**A target surface energy among films with (11-20) faces**

Which of 10 films with (11-20) faces has a surface energy of 0.87 J/m², within 0.07 J/m²? We calculated the surface energy one candidate at a time with PET-OMAD-S in UPET.

For each candidate the mean nearest-neighbour distance is already known from earlier calculations:

```json
[
  {"candidate": "Zn4CdTe5(11-20)", "crystal structure": "R3m", "film": "6.5 Å", "mean nearest-neighbour distance (Å)": 2.61},
  {"candidate": "Ge2SnPb(11-20)", "crystal structure": "R3m", "film": "4.5 Å", "mean nearest-neighbour distance (Å)": 2.67},
  {"candidate": "WSiC2(11-20)", "crystal structure": "R3m", "film": "4.6 Å", "mean nearest-neighbour distance (Å)": 1.87},
  {"candidate": "Al3GaPN3(11-20)", "crystal structure": "P3m1", "film": "6.6 Å", "mean nearest-neighbour distance (Å)": 1.90},
  {"candidate": "MgO(11-20)", "crystal structure": "P6_3/mmc", "film": "7.0 Å", "mean nearest-neighbour distance (Å)": 1.99},
  {"candidate": "TaN(11-20)", "crystal structure": "WC type", "film": "8.8 Å", "mean nearest-neighbour distance (Å)": 2.13},
  {"candidate": "GaInS3(11-20)", "crystal structure": "R3c", "film": "9.5 Å", "mean nearest-neighbour distance (Å)": 2.32},
  {"candidate": "MgZnO2(11-20)", "crystal structure": "P3m1", "film": "9.8 Å", "mean nearest-neighbour distance (Å)": 1.93},
  {"candidate": "B2SbAs(11-20)", "crystal structure": "R3m", "film": "7.1 Å", "mean nearest-neighbour distance (Å)": 2.08},
  {"candidate": "LuScBiSb(11-20)", "crystal structure": "R3m", "film": "8.6 Å", "mean nearest-neighbour distance (Å)": 2.89}
]
```

Earlier results for films with (11-20) faces show that those with a larger mean nearest-neighbour distance mostly have a lower surface energy, which guides the choice among these candidates. We started with MgO(11-20), which gives 1.27 J/m². The value is above the target, and the next candidate therefore has a larger mean nearest-neighbour distance. For TaN(11-20), with 2.13 Å, the result is 3.04 J/m². The outcome for TaN(11-20) runs against the rule of thumb, showing that the mean nearest-neighbour distance does not account for everything. The search continued. Since the result is too high, we chose LuScBiSb(11-20), whose mean nearest-neighbour distance is larger at 2.89 Å, and obtained 0.87 J/m². The result falls within the tolerance, so this is the crystal the search was looking for.